### Tuning the transverse strain of Al2Au (antifluorite) by strain along [001] under uniaxial stress

Objective: find the strain along [001] under uniaxial stress at which the transverse strain of Al2Au (antifluorite) reaches -0.44 % within 0.09 %. Each run is a PET-OMat-S calculation in UPET. Runs are available only at the following settings: -1.6, -0.8, +0.8 and +1.6 %.

Run 1, at +1.6 %: -0.73 %. As a crystal that is stretched in one direction usually shrinks across it, a value that is too low indicates on which side to continue. The next run uses -0.8 % and yields 0.45 %. Assuming a linear dependence between the last two runs gives +1.01 %. The closest setting available, +0.8 %, yields -0.39 %. This is within the tolerance, and the search ends.

All runs described above are listed below in order of execution.

```
strain (%)	transverse strain (%)
1.6	-0.73
-0.8	0.45
0.8	-0.39
```